Which of 10 crystals of three elements has a transverse speed of sound of 3.596 km/s, within 0.100 km/s? We calculate the transverse speed of sound for one candidate at a time, using PET-OMat-S in UPET. The table below lists the mean nearest-neighbour distance of each candidate. These values come from earlier calculations.

| candidate | mean nearest-neighbour distance (Å) |
|---|---|
| ScAlSb2 (P3m1) | 2.74 |
| Li6ScPb (R-3m) | 2.80 |
| ZrHfN2 (P2/m) | 2.26 |
| AlGa5As6 (Cm) | 2.49 |
| Si6SnC (Cm) | 2.18 |
| MgAgSb (P4/nmm) | 2.93 |
| Al3InCu2 (Fmm2) | 2.59 |
| ScIn2N3 (Immm) | 2.30 |
| PdPt3Si4 (Cc) | 2.44 |
| TiSi3C4 (P-4m2) | 1.92 |

For crystals of three elements, earlier results show that the mean nearest-neighbour distance and the transverse speed of sound mostly move in opposite ways. So a larger mean nearest-neighbour distance points to a lower transverse speed of sound. I chose candidates with this in mind.

For Si6SnC, the first candidate, we get 3.993 km/s. The value is too high, so the next crystal needs a larger mean nearest-neighbour distance. We try ZrHfN2 (2.26 Å) and get 3.577 km/s. This result is within the tolerance, so the search is over. This is the crystal we wanted.